This section searches 13 crystals that contain magnesium for one whose minimum direct gap equals 1.133 eV, allowing a deviation of 0.100 eV. Each candidate is calculated separately in VASP with rev-vdW-DF2.

Values of the formation energy, obtained in earlier calculations, are available for all candidates and are given below.

```
candidate    structure  formation energy (eV/atom)
MgH2O2           P-3m1                     -1.8598
MgCdS2           P-6m2                     -0.8656
MgGeO3             R-3                     -2.3491
Mg2Sc2Te2S3      P-3m1                     -1.2920
MgGe2SnS5         P3m1                     -0.5860
MgHfGe2O5         P3m1                     -2.1377
Mg3GeO4           C2/m                     -2.2055
MgGe2SnO4         I4mm                     -1.6093
MgSnO2            Imma                     -1.9436
MgPbO2          P4/nmm                     -1.8715
MgPbS2             R3m                     -0.9446
Mg2CdPbO4         P4mm                     -1.7082
MgPb5Se2S4        Amm2                     -0.6483
```

As earlier results for crystals that contain magnesium show, those with a higher formation energy mostly have a smaller minimum direct gap, and this relationship informs the order in which candidates are examined. The search begins with MgGe2SnS5, for which the calculation gives 0.535 eV. The result is below the target, which points to a crystal with a lower formation energy. For MgPbS2, with a formation energy of -0.9446 eV/atom, the value obtained is 1.667 eV. A straight line through the last two results places the target at a formation energy of about -0.7754 eV/atom. Of the remaining candidates, MgCdS2 comes nearest, with -0.8656 eV/atom, and it gives 1.147 eV. With this result, the crystal sought has been found, the target of 1.133 eV having been met after three runs.